## Choosing the shear strain between [100] and [001] for a target mean nearest-neighbour distance in Ge3C (P-4m2)

For Ge3C (P-4m2), we search for the shear strain between [100] and [001] that gives a mean nearest-neighbour distance of 2.1765 Å, with a tolerance of 0.0007 Å. The calculations use PET-OMat-S in UPET 0.3.1. You can pick from 0, +1.2, +2.4 and +3.6 %, and no other settings are possible for the runs.

The first run, at +3.6 %, gives 2.1675 Å. The first run used the setting at one end of the range, and its result was too low. That leaves only the settings on one side, so the next run uses +1.2 %, which gives 2.1764 Å. This value is close enough to the target, and we stop after two runs.